**Finding the share of As replaced by P that gives AlAs (zinc blende) a target Young's modulus**

Target: a Young's modulus of 108.23 GPa for AlAs (zinc blende), within 0.90 GPa. The share of As replaced by P is varied in PBE runs with GPAW 26.7.0. We can run at 0, 25, 50, 75 and 100 % only.

At 0 %, the first run gives 99.52 GPa. The opening run took the outermost setting and fell short of the target. This leaves a single direction open. Moving to 50 % gives 108.51 GPa.

This meets the target of 108.23 GPa within tolerance, and no further runs are needed. An interpolation between runs gives about 48.4 % for exactly 108.23 GPa.